Task: find which of 16 crystals that contain zinc has a longitudinal speed of sound of 4.40 km/s, within 0.20 km/s. Longitudinal speed of sound calculated one candidate at a time with MACE-MPA-0 in MACE. Candidates with their mean nearest-neighbour distance, as calculated before:

| candidate | mean nearest-neighbour distance (Å) |
|---|---|
| Sc2ZnO4 (spinel) | 2.0714 |
| ZrZnCu2Se4 (I-42m) | 2.4737 |
| ScZnInO4 (R3m) | 2.0571 |
| MgTi4ZnS8 (F-43m) | 2.3844 |
| Zn2CuO3 (P3m1) | 1.9857 |
| ZnCd3S4 (P-43m) | 2.4518 |
| Mg2ZnCdTe4 (Cm) | 2.7663 |
| TaZn2SbAs4 (Pmm2) | 2.5157 |
| ZnSiP2 (P-4m2) | 2.3162 |
| ZnCdSnO4 (Pmma) | 2.0593 |
| Sc3Zn2GaO8 (R-3m) | 2.0485 |
| HfZn4SnO8 (F-43m) | 2.0339 |
| MgZnCd2O4 (P1) | 2.0516 |
| ZnNiSe2 (R-3m) | 2.5534 |
| ZnCdSiGeO6 (Pc) | 1.8952 |
| Zn8TeSe3S4 (P3m1) | 2.4082 |

For crystals that contain zinc, earlier results give a trend: where the mean nearest-neighbour distance is larger, the longitudinal speed of sound is mostly lower. The choice of candidates follows this. ZrZnCu2Se4 first. Result 3.63 km/s. To bring the result up, ZnSiP2 is calculated next, with a smaller mean nearest-neighbour distance of 2.3162 Å. It gives 6.54 km/s. Linear estimate puts the mean nearest-neighbour distance at about 2.4320 Å, so ZnCd3S4 (2.4518 Å) is next. It gives 4.17 km/s. A line through the last two points gives mean nearest-neighbour distance near 2.4386 Å. Zn8TeSe3S4, at 2.4082 Å, is nearest. Result 4.47 km/s. This is the crystal sought. Search closed.